This search determined the pressure at which the density of W2SeS3 (Cm) equalled 8.83 g/cm³ within 0.03 g/cm³, using GFN1-xTB in tblite 0.8.0. Calculations could be carried out only at 0, 1, 2, 3 and 4 GPa.

The search began at 2 GPa, where the calculation gave 8.95 g/cm³. The value so far was too high. Since pressure raises the density, the next run used 1 GPa, which gave 8.82 g/cm³. This met the tolerance, and the search stopped after two runs. Interpolation between the runs placed the exact value of 8.83 g/cm³ at roughly 1.08 GPa.